Calculations with VASP at the PBEsol level were used to find the share of Se replaced by Te for which the lattice parameter c of MgZnSe2 (R3m) lies within 0.0600 Å of 21.3127 Å. Only a fixed set of settings could be run, namely 0, 25, 50, 75 and 100 %.

The starting point was 100 %, where the value came out as 21.8146 Å. Since the first result, taken at the outermost setting, was too high, only one direction was left to explore. The next run used 75 % and returned 21.4605 Å. That step moved toward the target without reaching it. The next run, further on at 50 %, gave 21.1449 Å. This search found no suitable setting. For the neighbouring settings 50 % and 75 %, the results lie on either side of 21.3127 Å, each outside the tolerance. I take 75 %, at 21.4605 Å, as the closest, and linear interpolation suggests about 63 %.

All of the calculations discussed above are summarised in the following table in order of execution.

```
share replaced (%)    c (Å)
100                 21.8146
75                  21.4605
50                  21.1449
```